## Searching among crystals that contain barium for a given maximum zone-centre phonon frequency without LO shift

The question is which of 10 crystals that contain barium reaches a maximum zone-centre phonon frequency without LO shift of 363 cm⁻¹, within 40 cm⁻¹. We answer it by calculating one candidate after the other with WC in SIESTA 5.4.2. The following table gives the mean atomic mass of all candidates, known before the search begins.

\begin{tabular}{lrr}
\hline
candidate & structure & mean atomic mass (u) \\
\hline
BaMoO3 & cubic perovskite & 56.26 \\
BaSrHf2O6 & Fm-3m & 67.79 \\
BaSi2 & P4\_332 & 64.50 \\
BaCuTeF & P4/nmm & 86.87 \\
BaTiTe3 & P6\_3/mmc & 113.60 \\
Ba2CaB2O6 & R-3m & 39.30 \\
BaCa2PbS & P4/mmm & 91.35 \\
BaAu2Se2 & I4/mmm & 137.84 \\
BaPbH6 & R-3m & 43.82 \\
BaPbCl6 & R-3m & 69.65 \\
\hline
\end{tabular}

A useful guide comes from earlier results for crystals that contain barium. Those with a higher mean atomic mass mostly have a lower maximum zone-centre phonon frequency without LO shift, so we pick candidates with this in mind. The search opens with Ba2CaB2O6. Its maximum zone-centre phonon frequency without LO shift is 1216 cm⁻¹. Too high, then, and so the next candidate should have a higher mean atomic mass. We take BaCa2PbS (91.35 u) and find 329 cm⁻¹. This value is within the tolerance, so this crystal is the one we wanted.